## Finding the biaxial strain in the (0001) plane at which WMoSeS3 (P3m1) reaches a given minimum direct gap

Using PBE0@PBE in GPAW, we search for the biaxial strain in the (0001) plane at which the minimum direct gap of WMoSeS3 (P3m1) lies within 0.020 eV of 2.390 eV. The calculations were done on structures relaxed beforehand with a separate method, PBE+D3(BJ). The setting cannot be varied freely here, because results can be obtained at -1, 0, +1 and +2 % and at no other values.

We begin at 0 % and obtain 2.704 eV. Because the value is too high and one point fixes no direction, we take a second point at -1 %, where we find 2.880 eV. A straight line through the last two runs reaches the target at about +1.8 %. The nearest available setting is +2 %, and it gives 2.393 eV. The result is within the tolerance of the target, so we stop here, having made three runs.